Calculations with PET-OMAD-S in UPET were made, one candidate at a time, to find which of 10 crystals of space group Pm that contain phosphorus reached a bulk modulus of 48.29 GPa, within 2.00 GPa.

The formation energy of each candidate was already known from earlier calculations and is listed below.

```
candidate	formation energy (eV/atom)
In6AsP5	-0.2003
Al2Ga2P3N	-0.4105
AlSb3As3P	-0.0072
Al8As7P	-0.4455
Al3SbAs3P	-0.2048
Al10Sb5As2P3	-0.2753
Al2Ga2InAs3P2	-0.3570
TaW3Mo2B2P2	-0.3564
Al4AsP3	-0.2586
In2AsP	-0.1956
```

Among crystals of space group Pm that contain phosphorus, earlier results had shown that a higher formation energy was mostly accompanied by a lower bulk modulus. I used this to choose the next candidate.

1. For the first candidate, Al10Sb5As2P3, the calculation gave a bulk modulus of 61.61 GPa.
2. To bring the value down, the search moved to a higher formation energy: Al4AsP3, with -0.2586 eV/atom, gave 70.72 GPa.
3. For Al4AsP3 the result went the wrong way, which showed that the formation energy alone did not determine the outcome. The search was nevertheless continued. Since the result was too high, the next candidate was chosen with a higher formation energy. This was Al3SbAs3P (-0.2048 eV/atom), which gave 53.25 GPa.
4. The last two results, joined by a straight line, pointed to a formation energy of about -0.1895 eV/atom. The nearest remaining candidate, In2AsP with -0.1956 eV/atom, gave 58.92 GPa.
5. The calculation for In2AsP did not follow the rule of thumb and led away from the target, so the formation energy was not the only factor. Further candidates were then tried. To bring the value down, the search moved to a higher formation energy: AlSb3As3P, with -0.0072 eV/atom, gave 48.72 GPa.

The search therefore ended with this crystal, which came within the tolerance of the target.